At what pressure does the minimum direct gap of B4AsP2N (Amm2) come to 0.672 eV, within 0.020 eV? Calculations with GFN1-xTB in tblite answer this. The available settings are limited to 0, 4, 8 and 12 GPa.

The first run, at 0 GPa, gives 0.621 eV. The value from the first run, made at one end of the range of settings, is too low. The remaining candidates all lie on one side of it. Taking 8 GPa next, we get 0.823 eV.

Between 0 GPa and 8 GPa the value passes the target. Trying 4 GPa, inside that range, we get 0.725 eV. Between the neighbouring settings 0 GPa and 4 GPa, the results bracket the target of 0.672 eV, but neither lies within the tolerance. So no available setting works here. The nearest is 0 GPa, giving 0.621 eV, and a straight line between the two results suggests the target would be met at about 2.0 GPa.

All the runs from this section are collected in the following table, in the order in which they were done.

| pressure (GPa) | minimum direct gap (eV) |
|---|---|
| 0 | 0.621 |
| 8 | 0.823 |
| 4 | 0.725 |